Here is the question. Which of these 10 crystals of the CdI2 type has a density of 5.14 g/cm³, within 0.30 g/cm³? We calculate the density one candidate at a time, with PBE in the unnamed plane-wave code. For each candidate, the mean atomic mass is already known. Here it is:

| candidate | mean atomic mass (u) |
|---|---|
| Ta2F | 127 |
| PbH2 | 70 |
| TlRh2 | 137 |
| MoTe2 | 117 |
| Ta2C | 125 |
| Zr2B | 64 |
| RuS2 | 55 |
| CaPt2 | 143 |
| PtSb2 | 146 |
| Zn2O | 49 |

Among crystals of the CdI2 type, earlier results link the two properties. A higher mean atomic mass mostly comes with a higher density. That guides the next choice.

The first candidate is PtSb2. Its density comes out at 9.76 g/cm³.

That is too high. So we want a crystal whose mean atomic mass is lower. We take MoTe2, with a mean atomic mass of 117 u. It gives 6.92 g/cm³.

Too high. We move to Zr2B, whose mean atomic mass is lower at 64 u. That gives 5.66 g/cm³.

Above target. We go to RuS2, with its lower mean atomic mass of 55 u, and get 5.20 g/cm³.

This meets 5.14 g/cm³ within the tolerance. So the search has found its crystal.